Matching a set band gap among crystals that contain hafnium

The task is to find, among 13 crystals that contain hafnium, one whose band gap is 1.3 eV within 0.1 eV. Calculations use LAK in VASP, one crystal at a time. The geometries come from an earlier relaxation with PBE+D3(BJ).

The candidates and their known mean atomic masses:

```
candidate	structure	mean atomic mass (u)
ZrHfCl8	P2	55.3
Hf3Te2Se4	P-3m1	123.0
HfSnSe4	P-3m1	102.2
ZrHf2SeS5	P3m1	76.4
HfTaSe4	P-6m2	112.6
ZrHfI8	P2	128.5
HfSeS	P2/m	96.5
HfTaSe4	P2/m	112.6
HfTeSe	P3m1	128.4
ZrHfSeS3	Cm	74.1
Hf4SeS7	P3m1	84.8
ZrHf3S8	P2/m	73.6
HfPtSe2S2	P-3m1	99.3
```

Among crystals that contain hafnium, a higher mean atomic mass has mostly gone with a smaller band gap in earlier results, and the choice follows this.

Calculated first, ZrHfSeS3 has a band gap of 1.1 eV.

To bring the value up, ZrHf3S8 follows, whose mean atomic mass of 73.6 u is lower. Result: 1.3 eV.

That matches the target of 1.3 eV, so this is the crystal sought. The search ends after two runs.